Target: a density of 4.92 g/cm³ ± 0.01 g/cm³ for Ga3AlAs4 (P-4m2). Setting varied: biaxial strain in the (001) plane. Method: PBEsol, run in the unnamed code. Only the settings -1, 0, +1 and +2 % are available for runs.

First run: 0 %, giving 4.90 g/cm³.

So far the value is too low, and stretching a crystal usually lowers its density. Hence the next run uses −1 %. Result: 4.95 g/cm³.

The target 4.92 g/cm³ lies between the results of the neighbouring settings −1 % and 0 %, yet both miss the tolerance. Closest: 0 %, giving 4.90 g/cm³. Linear interpolation puts the target at about −0.4 %.